Our question is this: which biaxial strain in the (100) plane brings the maximum zone-centre phonon frequency without LO shift of Zn2GaCuTe4 (I-42m) to 198.5 cm⁻¹, to within 0.4 cm⁻¹? To find out, we run calculations with PBEsol in the unnamed plane-wave code. The available settings are -1.6, -0.8, 0, +0.8 and +1.6 %, and runs can only be done at these values.

The calculation at 0 % comes first and gives 200.1 cm⁻¹.

The result is too high, but a single run does not show which way to move. A second run at −0.8 % gives 202.7 cm⁻¹.

If we draw a straight line through the last two results, it hits the target at about +0.49 %. We run the nearest available setting, +0.8 %, and get 198.5 cm⁻¹.

This result is within the tolerance, and we are done after three runs.